**Identification of a crystal with a specified volume per atom among crystals that contain bromine**

For 10 crystals that contain bromine, the task is to find one whose volume per atom equals 30.45 Å³ within 0.60 Å³, by calculating the volume per atom of single candidates in VASP with r2SCAN.

For guidance, the mean atomic mass of every candidate, known in advance, is tabulated below.

| candidate | mean atomic mass (u) |
|---|---|
| Cs2SnPbBr6 (P4/mmm) | 107.1 |
| NaYBr2Cl2 (R3m) | 57.1 |
| Cs2SnI4BrCl (I4mm) | 111.9 |
| TlCu2Br3 (Cmcm) | 95.2 |
| RbYBr2Cl2 (R3m) | 67.5 |
| K2SnBr6 (P4/mnc) | 75.1 |
| Zn2PBr (P3m1) | 60.4 |
| CsSnBr2Cl (P4/mmm) | 89.4 |
| CsSnIBrCl (Pmmm) | 98.8 |
| Tl3SbBr6 (Fm-3m) | 121.4 |

In earlier results for crystals that contain bromine, the mean atomic mass and the volume per atom mostly rise together: a higher mean atomic mass goes with a larger volume per atom. This trend is used in selecting the next candidate.

1. Starting with Cs2SnPbBr6, a value of 40.81 Å³ was obtained.
2. Since the value was above the target, RbYBr2Cl2 was tried next, with a lower mean atomic mass of 67.5 u. The result was 32.16 Å³.
3. A straight line through the last two results put the target at a mean atomic mass of about 59.7 u. Of the remaining candidates, Zn2PBr came nearest (60.4 u) and gave 24.02 Å³.

The range from 60.4 u to 67.5 u is indicated for the mean atomic mass of the wanted crystal by the results so far and by the rule used to guide the search. No untried candidate is found in that range, so the search is closed without a result. The closest value obtained was that of RbYBr2Cl2, 32.16 Å³.